At what biaxial strain in the (001) plane does the volume per atom of IrMoO5 (Amm2) come to 12.802 Å³, within a tolerance of 0.030 Å³? Calculations with r2SCAN in VASP are used to find out. Calculations for this entry are available only at -2.4, -1.6, -0.8 and 0 %.

A first calculation at 0 % returns 13.051 Å³. Given that stretching a crystal usually gives it more volume, a result that is too high calls for a move toward -1.6 %. The run there gives 12.729 Å³.

With the target bracketed by the runs at -1.6 % and 0 %, a setting in between, -0.8 %, is chosen, and it yields 12.890 Å³. This search does not end in a match. The results for the neighbouring settings -1.6 % and -0.8 % lie on either side of the target of 12.802 Å³, each outside the tolerance. The nearer is -1.6 % at 12.729 Å³. By linear interpolation, the target corresponds to about -1.24 %.